### How we picked a crystal by its density of states near the Fermi level from crystals that contain yttrium

Among 12 crystals that contain yttrium, we looked for a crystal whose density of states near the Fermi level came to 0.59 states/eV per atom, to within 0.05 states/eV per atom, running PBEsol in VASP 6.6.1 for one candidate at a time. The geometries came from an earlier relaxation with PBE.

What we knew going in was the mean atomic mass of each candidate, shown below.

| candidate | mean atomic mass (u) |
|---|---|
| Y2Al5In (I4/mmm) | 53.44 |
| Y2TiAlO6 (Fm-3m) | 34.87 |
| YAlPd (P-62m) | 74.10 |
| Y2Re4SiGeC2 (Amm2) | 104.74 |
| CeY (R-3m) | 114.51 |
| YMnAs2 (P4/nmm) | 73.42 |
| YBe2BrN2 (P-6m2) | 35.81 |
| YNi (Pnma) | 73.80 |
| YSc (R-3m) | 66.93 |
| LiYGa4 (P-6m2) | 62.46 |
| YGe (Cmcm) | 80.77 |
| YCu (CsCl type) | 76.23 |

The choice was guided by earlier results for crystals that contain yttrium, where those with a higher mean atomic mass mostly also had a higher density of states near the Fermi level.

1. Our first calculation was for Y2TiAlO6 and gave a density of states near the Fermi level of 0.43 states/eV per atom.
2. To bring the value up, the next pick had a higher mean atomic mass. It was YBe2BrN2, whose mean atomic mass was 35.81 u, and the result was 0.35 states/eV per atom.
3. Against the rule, YBe2BrN2 ended up further from the target, a reminder that mean atomic mass was not everything. We carried on. Since the result was below the target, we moved to a higher mean atomic mass and took Y2Al5In (53.44 u), which gave 0.37 states/eV per atom.
4. With the result below the target, we chose LiYGa4, which had a higher mean atomic mass at 62.46 u, and got 0.10 states/eV per atom.
5. The result for LiYGa4 moved away from the target, against the rule of thumb, so mean atomic mass was not all that mattered. We went on with the search. Since the result was below the target, we moved to a higher mean atomic mass and took YCu (76.23 u), which gave 0.59 states/eV per atom.

We stopped at YCu, with 0.59 states/eV per atom, close enough to 0.59 states/eV per atom and reached after five runs.